### Biaxial strain in the (010) plane needed for a chosen minimum direct gap in MgPbO2 (Amm2)

This search finds the biaxial strain in the (010) plane for which the minimum direct gap of MgPbO2 (Amm2) equals 1.11 eV within 0.01 eV. Calculations: PBEsol, VASP. The available settings are -1.5, -1, -0.5 and 0 %. No other settings can be run.

We start at 0 %. The result is 1.24 eV. After a first run at the end of the range that came out too high, only one direction is left. -0.5 % gives 1.20 eV. A linear estimate from the last two runs points to about -1.62 %. We run the nearest setting, -1.5 %, and get 1.11 eV. This lies within the tolerance of the target. The search took three runs.